Which of the point defects in crystals that contain yttrium has the defect formation energy we need

To find which of 10 point defects in crystals that contain yttrium has a defect formation energy within 0.3 eV of 5.5 eV, I calculated the candidates in turn with PET-OMat-S, using UPET. For each candidate, the maximum shift of a host atom is known from calculations done before:

\begin{tabular}{lrrr}
\hline
candidate & crystal structure & defect & max. shift of a host atom (Å) \\
\hline
YZrHf2 & Pmm2 & Hf-on-Zr antisite, cell of 32 atoms & 0.01 \\
Y3Sc2InN6 & P2/m & Sc vacancy, cell of 23 atoms & 0.24 \\
YSc2InN4 & Pmm2 & Y vacancy, cell of 31 atoms & 0.20 \\
YTaO4 & P2/c & Ta-on-Y antisite, cell of 24 atoms & 0.36 \\
YAlGa4N6 & Cm & Al interstitial, cell of 37 atoms & 0.50 \\
Y3AlGaN5 & Cm & Y vacancy (site 1 of 3), cell of 29 atoms & 0.29 \\
YMo4N5 & P4/mmm & N vacancy (4-fold site), cell of 29 atoms & 0.15 \\
Y2Sc3N5 & C2/m & N vacancy (next to 2 Sc and 4 Y), cell of 29 atoms & 0.12 \\
YB2C2 & P4/mbm & C vacancy, cell of 39 atoms & 0.50 \\
YRu2Si2 & I4/mmm & Ru vacancy, cell of 24 atoms & 0.14 \\
\hline
\end{tabular}

Among point defects in crystals that contain yttrium, a larger maximum shift of a host atom has mostly gone with a higher defect formation energy in earlier results. I let that steer which candidate to try.

I started with the N vacancy in YMo4N5, whose defect formation energy came out at 1.7 eV. As the last result was too low, the search moved to a larger maximum shift of a host atom and took the Ta-on-Y antisite in YTaO4 (0.36 Å), giving 5.5 eV. So this is the crystal I was looking for, and I stopped after two runs.